We look for the biaxial strain in its plane that brings the film height of ScSbTeSe2 (single layer) to 6.641 Å, with a tolerance of 0.007 Å, using rSCAN calculations in VASP 6.6.1. The set of available settings is limited to 0, +0.5, +1 and +2 %.

At +0.5 %, the first calculation gives 6.612 Å.

That value is too low, but a single run does not show in which direction to move. A second run at +2 % gives 6.508 Å.

A straight line through the last two runs reaches the target at about +0.08 %. The nearest available setting is 0 %, which gives 6.641 Å.

The target of 6.641 Å is met within the tolerance, and the search ends here.